At which thickness of a film with (11-20) faces does the ionisation energy of GaAlAs2 (P3m1) come to 5.27 eV, within 0.02 eV? Calculations with PBE in GPAW 26.7.0 answer this. Calculations can be carried out for 4, 6.1, 8.1 and 10.1 Å only, and at no other setting.

The search starts at 8.1 Å, which gives 5.35 eV. With the value too high and no direction yet known, the next setting is 10.1 Å. Result: 5.27 eV. The result meets the target of 5.27 eV within tolerance. The search ends after two runs.